The Drude plasma energy of crystals of space group P4/mmm and the search for a target value

The question is which of 9 crystals of space group P4/mmm reaches a Drude plasma energy of 6.832 eV, with a tolerance of 0.100 eV. r2SCAN+rVV10 calculations in the unnamed plane-wave code test one candidate at a time. Each candidate's Fermi velocity is known from earlier calculations and appears in the following table.

| candidate | mean Fermi velocity (×10⁵ m/s) |
|---|---|
| AlCuPd2 | 7.38 |
| AlCuPt2 | 6.59 |
| IrW | 8.50 |
| AlNi2Cu | 4.72 |
| CoW | 6.10 |
| AlCuRh2 | 2.90 |
| RhW | 8.00 |
| NbAlRh2 | 6.07 |
| CuW | 5.21 |

Among crystals of space group P4/mmm, a higher Fermi velocity mostly goes with a higher Drude plasma energy, according to earlier results. The choice of candidate follows this.

The search starts with AlCuRh2, which gives 4.910 eV. The value falls short, so the next candidate has a higher Fermi velocity: CuW (5.21 ×10⁵ m/s), giving 6.827 eV. That meets the target: CuW, with 6.827 eV, found in two runs.